The search determines the biaxial strain in the (10-10) plane at which the volume per atom of CdS (wurtzite) reaches 25.36 Å³ to within 0.04 Å³, using vdW-DF-cx calculations in SIESTA. The computed data cover only the settings -1, 0, +1 and +2 %.

At 0 % the result is 25.28 Å³. The value so far is too low. Since stretching a crystal usually gives it more volume, the next run uses +1 %, which gives 25.46 Å³. Between the neighbouring settings 0 % and +1 %, the result passes 25.36 Å³, but neither setting comes within the tolerance. 0 % comes closest, with 25.28 Å³. A linear estimate puts the target at about +0.4 %.